Finding the share of Ta replaced by Nb that gives Ta2O5 (Pbam) the wanted lattice parameter b

To find the share of Ta replaced by Nb that brings the lattice parameter b of Ta2O5 (Pbam) to 12.1321 Å, within a tolerance of 0.0070 Å, a sequence of BLYP calculations was run with SIESTA. Calculations are available only at 0, 25, 50, 75 and 100 %, so the answer has to be drawn from these settings.

The search begins at 100 %, where the result is 12.1728 Å.

A value that is too high at the very end of the range leaves only the settings on one side to be tried, and the search accordingly moved to 75 %, where the result was 12.1293 Å.

As this result falls within the tolerance around the target of 12.1321 Å, the search stopped at this point.

Between the calculated settings, exactly 12.1321 Å would correspond to roughly 76.6 %.